## Finding the share of Ge replaced by Sn that gives SiGe3O8 (C2/m) a chosen density

At what share of Ge replaced by Sn does the density of SiGe3O8 (C2/m) reach 5.639 g/cm³, within 0.030 g/cm³? We answer this with calculations using WC in SIESTA. Only the following settings are available for runs: 0, 33.3, 66.7 and 100 %.

Starting at 33.3 %, we find 5.880 g/cm³. The value is above the target. With only one run we do not yet know the direction, so we try 66.7 % and obtain 6.134 g/cm³. Drawing a straight line through the last two results, we expect the target near 2 %. We run at 0 %, the closest setting available, and obtain 5.619 g/cm³. The value falls within the tolerance, so no further runs are needed. In all, the search took three runs.

The following table gathers each run mentioned above, arranged in the order in which it was made.

```
share replaced (%)  density (g/cm³)
33.3                          5.880
66.7                          6.134
0                             5.619
```